For Al3SbAs2 (Imm2), an in-plane stress of -1.62 GPa is targeted, with a tolerance of 0.20 GPa. The biaxial strain in the (001) plane is varied, and each setting is calculated with SevenNet-l3i5 in SevenNet 0.13.0. The search is restricted to -2, -1, +1 and +2 %, since runs are possible at these settings alone.

Starting at +1 %, the calculation returns 0.79 GPa. The value obtained so far was too high. It is known that more stretching needs more tensile stress. The next run therefore used -1 %, on the side this points to. It gave -0.83 GPa. A linear estimate from the last two results points to about -2.0 %. The run at -2 %, the closest available setting, gives -1.66 GPa. This value is within the tolerance. The search ends after three runs.

The complete set of runs is given below in the order of execution.

\begin{tabular}{lr}
\hline
strain (\%) & in-plane stress (GPa) \\
\hline
1 & 0.79 \\
-1 & -0.83 \\
-2 & -1.66 \\
\hline
\end{tabular}